We ask at which biaxial strain in the (001) plane the volume per atom of Sr2BiAsO6 (I4/m) reaches 13.55 Å³ within 0.04 Å³, and answer this with PBE calculations in VASP. We compute this quantity only at -4.5, -3, -1.5 and 0 %.

Starting at -1.5 %, we obtain a value of 13.81 Å³.

With the current value too high, we turn to -4.5 %, because stretching a crystal usually gives it more volume. This run yields 13.31 Å³.

The straight line through the two most recent points crosses the target at roughly -3.1 %. Running at -3 %, as close as the settings allow, gives 13.56 Å³.

With this value inside the tolerance around the target of 13.55 Å³, the search concludes.